The target is a change in volume per atom of -1.850 %, within 0.200 %. There are 11 antimony-doped crystals to choose from. Candidates are calculated one by one, using PBE+D3(BJ) in VASP. The distance to the site's neighbours of every candidate is known from earlier calculations. Here they are.

```
candidate,crystal structure,defect,mean distance to neighbours (Å)
NbWTeS3,P3m1,"Sb-doped, cell of 24 atoms",2.4814
InS,R3m,"Sb-doped, cell of 28 atoms",2.7682
TiSn2S6,P-3m1,"Sb-doped, cell of 36 atoms",2.5821
Mo2TeS3,Imm2,"Sb-doped, cell of 24 atoms",2.7811
MoTeS,P3m1,"Sb-doped, cell of 36 atoms",2.7964
Mo2TeSe3,P-3m1,"Sb-doped, cell of 36 atoms",2.7808
WS2,P6_3/mmc,"Sb-doped, cell of 24 atoms",2.5315
HfSnSe3S,P3m1,"Sb-doped, cell of 24 atoms",2.9372
TaWSe3S,P3m1,"Sb-doped, cell of 24 atoms",2.7394
NbW2MoS8,P-6m2,"Sb-doped, cell of 36 atoms",2.6014
ZrSeS,P-6m2,"Sb-doped, cell of 24 atoms",2.9969
```

For antimony-doped crystals, earlier results link two properties. When the distance to the site's neighbours is larger, the change in volume per atom is mostly smaller. The search follows this trend.

Start with Sb-doped Mo2TeSe3. The calculation gives -0.735 %.

Too high. The next candidate needs a larger distance to the site's neighbours. That is Sb-doped HfSnSe3S, at 2.9372 Å. Its result is -0.847 %.

The result is above the target. A crystal with a larger distance to the site's neighbours is needed. Sb-doped ZrSeS has a distance to the site's neighbours of 2.9969 Å, and it gives -1.782 %.

The value lies within the tolerance. The crystal we wanted has been found.